# Selecting from crystals of three elements for a required Fermi velocity

Using WC in SIESTA, we calculate the Fermi velocity of 15 crystals of three elements one after the other until one of them comes within 0.300 ×10⁵ m/s of 2.801 ×10⁵ m/s. For each candidate, the mean nearest-neighbour distance from earlier calculations is listed here.

```
candidate,structure,mean nearest-neighbour distance (Å)
LiIn2Pd,Heusler,2.8435
Hg2SeS,R-3m,2.7658
TiWGe2,Pmm2,2.6612
Cd2NF,R-3m,2.3760
AuPdSn2,P-3m1,2.7657
TiNbN2,P4/mmm,2.1547
GeSn2C,R3m,2.3415
ZrMoP2,Imm2,2.5017
MgCuS2,C2/m,2.3812
Al2SbP,P4/mmm,2.7121
Li2InAg,F-43m,2.8173
InAgAu2,I-4m2,2.9035
Al2CoCu,P4/mmm,2.4874
Mg2InPd,F-43m,2.8763
NiRhRu2,Pmmm,2.5441
```

Earlier results for crystals of three elements show that those with a larger mean nearest-neighbour distance mostly also have a higher Fermi velocity. We used this to guide the choice of candidates.

Our first candidate, Hg2SeS, gives a Fermi velocity of 5.232 ×10⁵ m/s.

To bring the value down, we take NiRhRu2, which has a smaller mean nearest-neighbour distance (2.5441 Å). This gives 3.218 ×10⁵ m/s.

A linear estimate from the last two results gives a mean nearest-neighbour distance of about 2.4982 Å. The closest remaining candidate is ZrMoP2, at 2.5017 Å. It gives 2.637 ×10⁵ m/s.

Since this crystal meets the target, we stop here.